### Finding the biaxial strain in the (100) plane that gives Ba4ZrTiSn2O12 (I4/mmm) the wanted mean nearest-neighbour distance

I looked for the biaxial strain in the (100) plane that brings the mean nearest-neighbour distance of Ba4ZrTiSn2O12 (I4/mmm) to 2.212 Å, within 0.001 Å, using PBEsol in VASP. Keep in mind that runs are only possible at -1, 0, +1 and +2 %, so the answer has to be one of those settings.

I started at 0 % and got 2.201 Å.

As the value is too low and stretching a crystal usually moves its atoms apart, the search shifts to +2 %. That run gave 2.212 Å.

That sits within the tolerance of the target, so no further runs are needed. Total: two runs.